This search looks for the pressure that gives Ge2SnTe3 (I4/mmm) a lattice parameter a of 4.267 Å, allowing 0.008 Å. All runs are done in UPET 0.3.1 with PET-OMat-S. For this search, runs are limited to 0, 1.5, 3, 4.5 and 6 GPa.

A first calculation at 0 GPa gives 4.350 Å.

So far the result is too high. It is known that pressure usually shortens the lattice parameters. The next setting is therefore 3 GPa, and it yields 4.263 Å.

This meets the target of 4.267 Å within the tolerance, and the search is complete after two runs.